Finding the biaxial strain in the (100) plane that gives Ta2NbMoC4 (C2/m) the wanted mean nearest-neighbour distance

To find the biaxial strain in the (100) plane that brings the mean nearest-neighbour distance of Ta2NbMoC4 (C2/m) to 2.1961 Å, within a tolerance of 0.0010 Å, a sequence of PBEsol calculations was run with VASP. Only the settings -1.5, -0.75, 0, +0.75 and +1.5 % are accessible to the calculations, which restricts the comparison to these points.

The first run, at 0 %, gives 2.1913 Å. The result so far was too low, and since stretching a crystal usually moves its atoms apart, the next run used +1.5 %, which gave 2.2011 Å. Linear estimation from the two most recent results places the target near +0.73 %. The closest setting on offer is +0.75 %, where the result is 2.1961 Å. The result is therefore close enough to the target, and the search concluded after three runs.